## Which biaxial strain in the (0001) plane gives Ru (hcp) the maximum zone-centre phonon frequency without LO shift we want

The question here is at which biaxial strain in the (0001) plane the maximum zone-centre phonon frequency without LO shift of Ru (hcp) reaches 250.0 cm⁻¹, within 0.5 cm⁻¹. We answer it with r2SCAN calculations in GPAW 26.7.0. Only a fixed set of settings is available for runs, namely -1.6, -0.8, 0, +0.8 and +1.6 %.

Starting at 0 %, we get 254.8 cm⁻¹. That is too high, and from one run we cannot tell which way to go, so the second run is at +1.6 %. It gives 259.1 cm⁻¹. A linear estimate based on the last two runs lands at about −1.79 %. The run at the nearest setting, −1.6 %, gives 249.7 cm⁻¹. The target of 250.0 cm⁻¹ is met within the tolerance, and the search ends here.